Finding a crystal with the right minimum direct gap among crystals of three elements

Our goal is to find, among 13 crystals of three elements, a crystal with a minimum direct gap of 0.6 eV, to within 0.1 eV. The minimum direct gap is calculated with r2SCAN in VASP, one candidate at a time. These calculations use structures that were relaxed with a different method, PBE.

To guide the choice we have the mean atomic mass for all candidates, as listed here.

| candidate | structure | mean atomic mass (u) |
|---|---|---|
| Mg2Al2O5 | P-1 | 20.29 |
| GaI3O9 | P6_3 | 45.72 |
| Pb2TeS | P4/mmm | 143.51 |
| Ge2SiN4 | R3m | 32.77 |
| CdSnO3 | Cm | 55.82 |
| Al5As4P | R3m | 46.56 |
| SnSiO4 | Pmmm | 35.13 |
| TaNbO5 | Pmn2_1 | 50.55 |
| MgZnO2 | P4/nmm | 30.42 |
| Sc5In2N7 | R-3m | 39.46 |
| HfTiO4 | P2_1/c | 48.39 |
| AlIn3N4 | P3m1 | 53.43 |
| InCuTe2 | I-42d | 108.39 |

We can use a trend from earlier results: among crystals of three elements, when the mean atomic mass goes up, the minimum direct gap mostly goes down. So when the minimum direct gap should be smaller, we pick a candidate whose mean atomic mass is higher.

Our first choice is Mg2Al2O5, and we get 4.0 eV.

The result exceeds the target. The next choice, InCuTe2, has a higher mean atomic mass of 108.39 u and gives 0.3 eV.

With the value below the target, CdSnO3 is tried next for its lower mean atomic mass of 55.82 u. The result is 0.5 eV.

That matches the target of 0.6 eV, and we can stop after three runs.